**On the biaxial strain in the (0001) plane required for a chosen band gap in ZnCdSi2O6 (R3)**

The task is to determine the biaxial strain in the (0001) plane that brings the band gap of ZnCdSi2O6 (R3) to 3.185 eV ± 0.020 eV, by calculations with r2SCAN in VASP. Results can be obtained at 0, +1.5, +3 and +4.5 %, but not at intermediate settings.

At 0 %, the starting point, the result is 3.665 eV. A value too high at the extreme setting leaves settings on one side only. Of these, +1.5 % comes next. Its result is 3.573 eV. The last step went the right way but not far enough. The next run, at +4.5 %, gives 3.178 eV. The target was 3.185 eV. This result is within the tolerance, so no further run is needed.